We look for the pressure at which Cs3AuS (Pm-3m) has a volume per atom of 45.54 Å³, within 1.00 Å³. The runs use PBEsol in the unnamed code. The available settings are -1, 0, 0.3, 0.7, 1.5, 3, 5, 7.5 and 10 GPa. No other settings can be run.

Starting at 5 GPa yields 42.50 Å³. So far the result is too low. We know that pressure lowers the volume per atom. This points to 0.7 GPa, which gives 52.58 Å³.

A straight line through the last two points gives about 3.70 GPa. The nearest available setting is 3 GPa. It yields 46.01 Å³. This is within the tolerance, so the search ends.